We search 13 crystals with the zinc-blende structure for a volume per atom of 27.2 Å³, within 0.5 Å³. Candidates are calculated one by one with CHGNet 0.3.0 in the chgnet package. The table gives the known mean atomic mass of each candidate.

```
candidate,mean atomic mass (u)
HgS,116
InP,73
AlP,29
ZnSe,72
YO,52
BSb,66
BeTe,68
CdSe,96
SiGe,50
BeS,21
HgSe,140
HgO,108
CuCl,49
```

In crystals with the zinc-blende structure, a higher mean atomic mass tends to come with a larger volume per atom. Earlier results show this, and it steers the next pick.

The first candidate is BeS. Its volume per atom comes out as 14.5 Å³.

The value is too low. Next comes HgO, whose mean atomic mass is higher, at 108 u. It gives 18.3 Å³.

That is too low. So we take a crystal with a higher mean atomic mass: HgSe, at 140 u. It gives 30.9 Å³.

That is too high. So we take a crystal with a lower mean atomic mass: HgS, at 116 u. It gives 27.0 Å³.

So this crystal is the one. The search took four runs.